The task is to find which of 13 crystals of space group Cm has a volume per atom of 11.30 Å³, to within 0.60 Å³. We work through the candidates one by one. The calculations use LDA in SIESTA 5.4.2. The mean atomic mass of each candidate is already known. It is listed below.

```json
[
  {"candidate": "Hg4TeSe2S", "mean atomic mass (u)": 140},
  {"candidate": "Zn4TeS3", "mean atomic mass (u)": 61},
  {"candidate": "Hf2WMoO10", "mean atomic mass (u)": 57},
  {"candidate": "Na2MgSnSe3S", "mean atomic mass (u)": 57},
  {"candidate": "AlGaIn4As3P3", "mean atomic mass (u)": 73},
  {"candidate": "Rb3Ge3I6BrCl2", "mean atomic mass (u)": 92},
  {"candidate": "Ga3Se2S", "mean atomic mass (u)": 67},
  {"candidate": "TaNbW2As8", "mean atomic mass (u)": 103},
  {"candidate": "Al2B4PN5", "mean atomic mass (u)": 17},
  {"candidate": "GaIn5As5N", "mean atomic mass (u)": 86},
  {"candidate": "AlIn3B2As6", "mean atomic mass (u)": 70},
  {"candidate": "AlGaSe3", "mean atomic mass (u)": 67},
  {"candidate": "WMoTe4", "mean atomic mass (u)": 132}
]
```

Earlier results for crystals of space group Cm show a trend. Those with a higher mean atomic mass mostly have a larger volume per atom. I used this to choose the next candidate.

The search begins with Ga3Se2S. Its volume per atom is 22.79 Å³. This is too high. So we pick a crystal with a lower mean atomic mass: Al2B4PN5, with 17 u. It gives 11.52 Å³. That matches the target of 11.30 Å³ within the tolerance. The search ends with this crystal.